A prescribed mean nearest-neighbour distance for CoAuSe4 (P2_1/c) and the biaxial strain in the (001) plane required to reach it

The following question is considered: at which biaxial strain in the (001) plane is a mean nearest-neighbour distance of 2.4311 Å obtained for CoAuSe4 (P2_1/c), within 0.0020 Å? It is answered by calculations with PET-MAD-S 1.6 in UPET 0.3.1. The settings open to calculation are restricted to -2, -1, 0, +1 and +2 %.

A value of 2.4447 Å results from the first run, at 0 %. Because the current result is too high and stretching a crystal usually moves its atoms apart, the search proceeds to −2 %. The value found there is 2.4209 Å. If the last two runs are joined by a straight line, the target is reached at about −1.1 %. The nearest setting that can be used is −1 %, where the value is 2.4320 Å. This is within the tolerance, and the search ends.

The complete set of runs discussed above is given in the table that follows, arranged in the order of execution.

| strain (%) | mean nearest-neighbour distance (Å) |
|---|---|
| 0 | 2.4447 |
| −2 | 2.4209 |
| −1 | 2.4320 |